**Matching a desired refractive index across crystals that contain arsenic**

Calculations with VASP at the PBE level are applied to 10 crystals that contain arsenic, one at a time, to find a crystal whose refractive index is 2.578 within 0.060. The table below lists the band gap of each candidate, taken from earlier calculations.

\begin{tabular}{lrr}
\hline
candidate & structure & band gap (eV) \\
\hline
Li2NbAsO6 & R3 & 2.82 \\
CaMgAsI & Pmm2 & 1.06 \\
AsH4F & P6\_3mc & 4.91 \\
AlAsO4 & I-4 & 4.25 \\
CaMg2As2 & P-3m1 & 1.26 \\
TaPbAsO6 & P312 & 1.49 \\
Al4As3F3 & Cm & 1.90 \\
HfTl2As2S6 & P-3 & 1.64 \\
Al3As2P & P3m1 & 1.42 \\
Al4As3P & P-43m & 1.38 \\
\hline
\end{tabular}

Earlier results for crystals that contain arsenic point to a common trend: where the band gap is larger, the refractive index is mostly lower. This relation guided the choice of candidates.

1. The first candidate is HfTl2As2S6, whose refractive index comes out as 2.832.
2. As the result exceeds the target, the search turns to a crystal with a larger band gap, namely Al4As3F3 (1.90 eV), and obtains 2.553.

This value matches the target of 2.578 within the tolerance, so this crystal is the one sought.